**Biaxial strain in the (001) plane as a route to a target volume per atom in HfNb3O8 (Immm)**

To find the biaxial strain in the (001) plane that brings the volume per atom of HfNb3O8 (Immm) to 12.24 Å³ within 0.03 Å³, runs with MACE-MPA-0 in MACE 0.3.16 are made at several settings. Runs could be performed at -3, -2, -1 and 0 % and at no other settings.

To begin with, a run at 0 % gives 12.41 Å³. Here the value was too high, and stretching a crystal usually gives it more volume. The next setting chosen on that basis was -2 %, giving 12.08 Å³.

The last two runs, joined by a straight line, point to about -1.0 %. The closest available setting, -1 %, gives 12.24 Å³. Since this is within the tolerance of the target value, the search was complete after three runs.

For reference, the following table gathers every run described above in the sequence in which it was made.

```
strain (%),volume per atom (Å³)
0,12.41
-2,12.08
-1,12.24
```